We want the biaxial strain in the (110) plane at which TiO2 (I4_1/amd) has a band gap of 2.06 eV, to within 0.01 eV. The runs below use RPBE in SIESTA. Keep in mind that the calculations are available at -3, -2, -1 and 0 % and at no other settings.

A first calculation at 0 % returns 2.09 eV. Starting from an extreme setting, the first result was too high. Settings on that side are exhausted by definition, so we move inward to -1 %. The result there is 2.06 eV. This is acceptably close to the target of 2.06 eV, so the search is complete.